Choice of pressure for a target density in CdSnO2 (P4mm)

At what pressure does CdSnO2 (P4mm) have a density of 6.896 g/cm³, to within 0.020 g/cm³? I find out with calculations in VASP 6.6.1, using r2SCAN+D3(BJ). For this question I am restricted to runs at 0, 1, 2 and 3 GPa.

The run at 3 GPa comes first and gives 7.023 g/cm³. I next try 2 GPa, because the current value is too high and pressure raises the density. The run gives 6.883 g/cm³.

This result lies close enough to 6.896 g/cm³, and the search ends after two runs. By interpolating between the runs I estimate that exactly 6.896 g/cm³ is reached at about 2.09 GPa.